# A target band gap sought within crystals of space group Pn-3m that contain oxygen

This entry records the search for a crystal, among 9 crystals of space group Pn-3m that contain oxygen, with a band gap of 3.09 eV, within 0.08 eV. The band gap is calculated with r2SCAN+rVV10 in VASP, one candidate at a time. Relaxation of the crystal structures had been carried out beforehand with r2SCAN.

For all candidates, the mean atomic mass is available in advance, as shown below.

| candidate | mean atomic mass (u) |
|---|---|
| Hg2O | 139.06 |
| Rb3LiO2 | 49.22 |
| Cu2O | 47.70 |
| LiAg3O2 | 60.42 |
| K3LiO2 | 26.04 |
| In2O | 81.88 |
| Na3LiO2 | 17.98 |
| Ag2O | 77.25 |
| LiCu3O2 | 38.26 |

Earlier results for crystals of space group Pn-3m that contain oxygen show that those with a higher mean atomic mass mostly have a smaller band gap. This trend guides the choice of the next candidate. Calculated first, LiAg3O2 gives a band gap of 0.00 eV. Too low. The search turns to Na3LiO2, whose mean atomic mass of 17.98 u is lower, and finds 3.07 eV. The result is within the tolerance, and the search ends with this crystal.